## Finding the biaxial strain in the (001) plane that gives NaFeO2 (C2/m) a target mean nearest-neighbour distance

The task is to find the biaxial strain in the (001) plane that gives NaFeO2 (C2/m) a mean nearest-neighbour distance of 2.1483 Å, to within 0.0020 Å. The runs use PET-OMat-S in UPET. Calculations are available only at the following settings: -1.5, -0.75, 0, +0.75 and +1.5 %.

At 0 %, the result is 2.1556 Å. So far the result is too high. It is known that stretching a crystal usually moves its atoms apart. The search therefore continues with -1.5 % and obtains 2.1406 Å. The linear estimate from the last two runs is about -0.73 %. We take -0.75 %, the nearest setting available, and obtain 2.1479 Å. Here the result meets the tolerance, and the search ends.